## Search over strain along [0001] under uniaxial stress for the target minimum direct gap of CdZnS2 (P3m1)

For CdZnS2 (P3m1), we vary the strain along [0001] under uniaxial stress and calculate the minimum direct gap with GLLB-SC in GPAW until it meets 2.78 eV, within 0.01 eV. A relaxation with PBEsol precedes these calculations and supplies the crystal structures. Our setup supports runs at -1, 0, +1 and +2 % only.

At 0 %, the first calculation yields 2.72 eV.

This is too low, and one run does not show which way to move, so the second run goes to −1 %. It gives 2.78 eV.

The result matches the target of 2.78 eV within the tolerance, and the search stops after two runs.